**Finding the strain along [0001] under uniaxial stress that gives GaInSbP (R3m) its target uniaxial stress**

We want the strain along [0001] under uniaxial stress at which the uniaxial stress of GaInSbP (R3m) comes to 0.7 GPa, give or take 0.2 GPa, and we are finding it with revPBE+D3 in GPAW. Runs are only possible at -1.6, -0.8, +0.8 and +1.6 %.

Starting from −0.8 %, we get −0.8 GPa. Our current value is too low, and more stretching needs more tensile stress. That tells us which side to search, so the next setting was +1.6 %, giving 1.6 GPa. The linear estimate from the two most recent runs is about +0.70 %, so we went to the nearest available setting, +0.8 %. That gives 0.8 GPa. We are now within the tolerance of the target, so no further runs are needed. In total the search took three runs.